Target: a lattice parameter c of 3.639 Å for Ti5Te4 (I4/m), with a tolerance of 0.001 Å. We vary the pressure and calculate each case with LDA in SIESTA. The available runs are at 0, 0.5, 1 and 1.5 GPa only.

At 0 GPa the result is 3.655 Å.
The value so far is too high. Since pressure usually shortens the lattice parameters, the next setting to try is 0.5 GPa, and it gives 3.647 Å.
Fit a straight line to the last two results and the target lands at roughly 1.00 GPa. At 1 GPa, the nearest setting, we get 3.639 Å.
This is close enough to 3.639 Å, within the tolerance. The search ends after three runs.